Here the biaxial strain in the (001) plane is varied until the in-plane stress of TaNbN2 (Imm2) lies within 2.0 GPa of 17.5 GPa. Every run uses LDA and the program SIESTA 5.4.2. It should be borne in mind that the computations are limited to -3, -1.5, +1.5 and +3 %.

At −1.5 % the calculation gives −14.3 GPa. Our value is too low at this stage. Since more stretching needs more tensile stress, the next setting to try is +1.5 %, and it gives 12.6 GPa.

Since the last step helped without reaching the target, we carry on to +3 % and find 23.4 GPa. The target of 17.5 GPa lies between the results for +1.5 % and +3 %, which are neighbouring settings, but neither result is within the tolerance. The closer of the two is +1.5 %, with 12.6 GPa. A straight line between the two results reaches the target at about +2.2 %.